At which share of Zr replaced by Al does the lattice parameter a of ZrHf (WC type) come to 3.08 Å, within 0.01 Å? Calculations with PBEsol in VASP 6.6.1 answer this. Runs are available only at the following settings: 0, 25, 50, 75 and 100 %.

Starting at 0 %, the calculation gives 3.17 Å.
Since the first value, taken at one end of the available settings, was too high, the remaining candidates all lie on a single side. Next comes 25 %, and it gives 3.12 Å.
A linear estimate based on the last two runs suggests 45 %. Since 50 % is the nearest setting available, that is where the next run goes. It gives 3.08 Å.
That is within the tolerance of the target, so the search ends after three runs in total.